You vary the share of Hg replaced by Mg for HgTe (zinc blende) until its density comes to 3.728 g/cm³ within 0.200 g/cm³. The calculations run in the unnamed plane-wave code with PBEsol. Only the settings 0, 25, 50, 75 and 100 % are available for runs.

The first run, at 50 %, gives 5.880 g/cm³. This lies too high. To learn which way the value moves, a second run at 0 % follows, giving 7.900 g/cm³. Since the result moved away from the target, you go the other way to 75 %. The result is 4.840 g/cm³. That step helps but falls short, so you go on to 100 %, which yields 3.780 g/cm³. That meets the target within the tolerance. The search ends here, after four runs.

The table below lists every run described above, in the order in which they were made.

```
share replaced (%)  density (g/cm³)
50                            5.880
0                             7.900
75                            4.840
100                           3.780
```